**Searching among crystals of space group Imm2 for a chosen estimated Vickers hardness**

Our question is which of 15 crystals of space group Imm2 has an estimated Vickers hardness of 3.0 GPa, allowing a tolerance of 0.1 GPa. We calculate the estimated Vickers hardness with MACE-MPA-0 in MACE, one candidate after another. The table below lists the formation energy of all candidates, taken from calculations done earlier.

| candidate | formation energy (eV/atom) |
|---|---|
| In3AsP2 | −0.240 |
| In2BAsP2 | −0.039 |
| Ga5AsP4 | −0.417 |
| AlGa4Sb3As2 | −0.229 |
| Al4InSbAs4 | −0.350 |
| B3SbP2 | −0.025 |
| Al3AsP2 | −0.585 |
| Al3B2Sb4As | 0.142 |
| GaIn2B2Sb5 | 0.193 |
| AlGaInAs3 | −0.343 |
| Ga3AsP2 | −0.410 |
| Si5Sn | 0.069 |
| Ge9Sn | 0.019 |
| Al3In2As3P2 | −0.406 |
| Al5As4P | −0.513 |

A helpful pattern comes from earlier results for crystals of space group Imm2: when the formation energy is higher, the estimated Vickers hardness is mostly lower. We use this to decide where to look.

A first calculation for Al3AsP2 gives 6.4 GPa.

To bring the value down toward the target, we pick a crystal with a higher formation energy, namely B3SbP2 with −0.025 eV/atom. It yields 9.5 GPa.

The rule of thumb did not work for B3SbP2, whose result lies further from the target. The formation energy is evidently not the whole story, and we keep searching. Since the result is too high, the next candidate should have a higher formation energy. GaIn2B2Sb5, at 0.193 eV/atom, gives 3.0 GPa.

That is close enough to 3.0 GPa, which makes this crystal the one we wanted. We needed three runs to find it.